We seek the pressure at which Sc3InN4 (R-3m) has a lattice parameter a of 3.133 Å, within 0.004 Å. The answer comes from PBEsol calculations in VASP. The available settings are 0, 5, 10, 15 and 20 GPa. No others can be used.

The first run, at 5 GPa, gives 3.183 Å. A value that is too high calls for a change of setting. Since pressure usually shortens the lattice parameters, the change went toward 15 GPa. This gave 3.141 Å.

The direction was right, the step too short. A run at 20 GPa goes further and gives 3.123 Å. The search stops here with no match. The results for 15 GPa and 20 GPa enclose the target of 3.133 Å, but neither is close enough. Of the two, 15 GPa is closer, with 3.141 Å. A linear estimate puts the target at about 17.2 GPa.